The question is which of 11 crystals that contain phosphorus has a density equal to 5.679 g/cm³ to within 0.100 g/cm³. Candidates are calculated one after another with LDA, using VASP.

The mean atomic mass of each candidate is already known and is listed below.

\begin{tabular}{lr}
\hline
candidate & mean atomic mass (u) \\
\hline
B2SbP (P-4m2) & 43.59 \\
AlGa2P3 (Cm) & 43.23 \\
Al3Ga3As2P4 (Pmm2) & 46.99 \\
Ca4P2O (I4/mmm) & 34.04 \\
Ga4AsP3 (R3m) & 55.84 \\
In2AsP (P-4m2) & 83.88 \\
In4Sb3P (P-43m) & 106.94 \\
TaNbP2O8 (I-4m2) & 38.65 \\
NaAg2PS4 (P-42c) & 49.74 \\
MoP (I4\_1md) & 63.46 \\
AlBP2 (P-6m2) & 24.93 \\
\hline
\end{tabular}

Among crystals that contain phosphorus, a higher mean atomic mass has mostly gone with a higher density in earlier results. The next candidate is chosen on this basis.

Run 1, Ga4AsP3: 4.586 g/cm³. Since the value falls short of the target, the search moves to a higher mean atomic mass. In2AsP, at 83.88 u, gives 5.338 g/cm³. Below target. Selecting a higher mean atomic mass: In4Sb3P, mean atomic mass 106.94 u, result 5.670 g/cm³. In4Sb3P meets the target with 5.670 g/cm³. The search required three runs.